## Finding the strain along [0001] under uniaxial stress that gives Ga3AsP2 (P3m1) a chosen band gap

At which strain along [0001] under uniaxial stress does the band gap of Ga3AsP2 (P3m1) reach 1.096 eV, within 0.009 eV? Calculations with LDA in the unnamed code answer this. The possible settings are 0, +0.75, +1.5 and +2.25 %. Values between them were not calculated.

The search starts at 0 %. This gives 1.209 eV. A result that is too high at an extreme setting leaves settings on one side only. The search therefore continued with +0.75 %. This run gave 1.171 eV. By a linear estimate, the target lies at about +2.23 %. The run is made at +2.25 %, the nearest possible setting. It yields 1.025 eV. A straight line through the last two runs reaches the target at about +1.52 %. The nearest available setting is +1.5 %. It gives 1.098 eV. The result lies within the tolerance. No further runs were needed.